For InAs (zinc blende), we looked for the thickness of a film with (110) faces at which the surface energy was 0.535 J/m², give or take 0.004 J/m². We ran PBEsol in VASP 6.6.1 at one setting after another. We restricted ourselves to 4.3, 8.6, 12.9 and 17.2 Å, because no calculations could be carried out at any other setting.

Our first run was at 4.3 Å. It gave 0.456 J/m². We had started at one end of the range, and the result there was already too low. Because no setting lay further out on that side, the search could only continue in the other direction. The next run used 12.9 Å and returned 0.543 J/m². Between 4.3 Å and 12.9 Å the value had crossed the target. A run at 8.6 Å, between the two, gave 0.534 J/m². This was within the tolerance, so the search stopped here.